Target longitudinal speed of sound in crystals of space group Cmmm

The question is which of 10 crystals of space group Cmmm has a longitudinal speed of sound of 6.334 km/s, within 0.090 km/s. The longitudinal speed of sound is calculated with PET-OMat-S in UPET 0.3.1, one candidate after the other.

Candidates and their known mean atomic mass:

| candidate | mean atomic mass (u) |
|---|---|
| Y2MgCdNi | 74.6 |
| Ta2VO6 | 56.5 |
| NiRu3Si8 | 48.9 |
| TiMo3 | 83.9 |
| HfNbO4 | 55.9 |
| RuSiS4 | 42.9 |
| TaW | 182.4 |
| TaNbMo2 | 116.4 |
| Ag2Ir3Ru5 | 129.8 |
| Al6NiRh2Ru3 | 60.8 |

Earlier results for crystals of space group Cmmm show that those with a higher mean atomic mass mostly have a lower longitudinal speed of sound. This guides the choice.

Candidate 1 is Ta2VO6, with a result of 6.128 km/s.

The result is below the target. Next is NiRu3Si8, whose mean atomic mass is lower, at 48.9 u. It gives 6.395 km/s.

This is the crystal the search looked for.